## The biaxial strain in the (100) plane at which Fe5CoB6 (Amm2) attains a specified volume per atom

The volume per atom of Fe5CoB6 (Amm2) is to be brought to 8.06 Å³, within 0.02 Å³, by adjusting the biaxial strain in the (100) plane. All runs use PBE in VASP. Calculations are available only at the following settings: 0, +1.2, +2.4 and +3.6 %.

The run at 0 % returns 7.96 Å³.

At this stage the result is too low. It is known that stretching a crystal usually gives it more volume. The search therefore moves to +1.2 %, where the value is 8.06 Å³. The target is thereby reached within the tolerance, which ends the search after a total of two runs.